# Which of the crystals of three elements has the wanted mean nearest-neighbour distance?

This search goes through 12 crystals of three elements, calculating one mean nearest-neighbour distance at a time with r2SCAN in GPAW 26.7.0, until one comes within 0.03 Å of 3.00 Å.

Before the search begins, the mean atomic mass is known for every candidate. The table lists these values.

| candidate | structure | mean atomic mass (u) |
|---|---|---|
| ZnIn2Se4 | P-42m | 87.3 |
| ZrTiSi4 | F222 | 41.9 |
| Cu3AgO2 | R-3m | 55.1 |
| TaWMo2 | P2/m | 139.2 |
| Mg3ZnSe4 | P4/mmm | 56.8 |
| Pt2SiGe | Pmn2_1 | 122.7 |
| Cs3YBr6 | Fm-3m | 96.7 |
| TaNbBi2 | Cm | 173.0 |
| ZnGeTe2 | P4/mmm | 98.3 |
| TaVCo6 | P-6m2 | 73.2 |
| Pb2SeS | P4/nmm | 131.4 |
| HfSi3S8 | C2/m | 43.3 |

For crystals of three elements, a higher mean atomic mass has mostly gone together with a larger mean nearest-neighbour distance in earlier results, and this helps us decide which candidate to try.

The first candidate is ZrTiSi4, with a mean nearest-neighbour distance of 2.60 Å. The value falls short of the target, so we go to a higher mean atomic mass. For ZnIn2Se4 (mean atomic mass 87.3 u), the result is 2.51 Å. Against the rule of thumb, ZnIn2Se4 took us further from the target. The mean atomic mass is clearly not the only factor, so the search continues. Since the result is below the target, we look for a higher mean atomic mass. Pb2SeS, at 131.4 u, gives 2.99 Å. Since this is close enough to 3.00 Å, we have found the crystal and stop here after three runs.